A screen of crystals that contain aluminium by bulk modulus

The runs below search 10 crystals that contain aluminium for one whose bulk modulus is 45.37 GPa, allowing 3.00 GPa either way. Each run covers one candidate and uses PET-MAD-S 1.6 in UPET 0.3.1. Earlier calculations give the formation energy for every candidate, as shown in the following table.

| candidate | formation energy (eV/atom) |
|---|---|
| AlGaCu2SeS3 (P1) | -0.8125 |
| Al2In2Bi3P (Pmm2) | -0.1095 |
| Al3GaInP5 (Imm2) | -0.6086 |
| AlGa5Sb5P (Cm) | -0.2549 |
| AlGa2In3P6 (Cm) | -0.4531 |
| AlIn4As2P3 (R3m) | -0.4162 |
| AlGa2As2N (P3m1) | -0.3581 |
| Al3Ga2As3N2 (R3m) | -0.4089 |
| TiAl2Rh (P-6m2) | -0.5393 |
| Al2Ga3InN6 (P31m) | -0.8999 |

Among crystals that contain aluminium, earlier results suggest that the bulk modulus mostly falls as the formation energy rises. The search uses this to choose the next candidate. The search starts with AlIn4As2P3, whose bulk modulus turns out to be 63.95 GPa. That is above the target. The next candidate therefore has a higher formation energy: AlGa2As2N, at -0.3581 eV/atom, which gives 90.22 GPa. With AlGa2As2N, the result went the wrong way. This shows that the formation energy is not the only factor, and the search continues from here. To bring the result down, the search picks a crystal with a higher formation energy: Al2In2Bi3P (-0.1095 eV/atom). It gives 45.46 GPa. This is the crystal that was looked for, found after three runs.